# Ni (fcc): volume per atom controlled by biaxial strain in the (001) plane

The question is which biaxial strain in the (001) plane gives Ni (fcc) a volume per atom of 10.842 Å³, allowing 0.010 Å³. It is settled by MEAM calculations in LAMMPS 22 Jul 2025. Of all possible settings, only -1.5, -0.75, 0, +0.75 and +1.5 % are covered by calculations.

The search begins at 0 %, with a result of 10.916 Å³. So far the result is too high, and stretching a crystal usually gives it more volume. The search therefore moves to -0.75 %, which gives 10.845 Å³. That result meets the target of 10.842 Å³ within the tolerance, so no further runs are needed.